Search over biaxial strain in the (100) plane for a target band gap of Ga3In2As2P3 (Cm)

Using LDA in GPAW, I searched for the biaxial strain in the (100) plane at which Ga3In2As2P3 (Cm) has a band gap of 0.38 eV, within 0.01 eV. The structures used here were relaxed beforehand with PBE. The answer has to come from runs at -2.25, -1.5, -0.75 and 0 %, as I cannot run at any other setting.

A first calculation at 0 % gives 0.28 eV. At the extreme setting used first, the result was too low. I therefore turned to the remaining side and ran −0.75 %, which gives 0.32 eV. That was the right direction, but not far enough. The next run, at −1.5 %, gives 0.36 eV. The last step went the right way but not far enough, so I ran −2.25 %, further on. It gives 0.38 eV. With this result the search is finished, after four runs in total.